Question: at which pressure does the change in volume per atom of Sc2AlInN4 (Pmmm) reach -4.5 %, within 0.3 %? We answer this with PBEsol calculations in VASP. Runs can be done at 5, 10, 15 and 20 GPa and nowhere else. Any answer has to come from one of these settings.

The search begins at 20 GPa, with a result of -7.7 %. The opening run used one end of the settings. Its value is below what we want. Only the settings on one side can help now. With 15 GPa, the result is -6.1 %. A straight line through the last two runs reaches the target at about 10.0 GPa. The nearest available setting is 10 GPa, which gives -4.3 %. This value is close enough to the target of -4.5 %. The search took three runs.